For BaO2 (Pnma), we look for the pressure that brings the volume per atom to 16.012 Å³, within 0.050 Å³. Each setting is calculated with r2SCAN, using the unnamed plane-wave code. The calculations are limited to 0, 1.5, 3 and 4.5 GPa, and no other settings are possible.

A first calculation at 0 GPa gives 16.660 Å³.

The value so far is too high. Since pressure lowers the volume per atom, the next setting should lie on the side that corrects this, so the next run uses 1.5 GPa. It gives 16.309 Å³.

The linear estimate from the last two runs is about 2.8 GPa. The nearest setting that can be used is 3 GPa. It gives 16.005 Å³.

With 16.005 Å³ at 3 GPa, the target is met. In total three runs were made.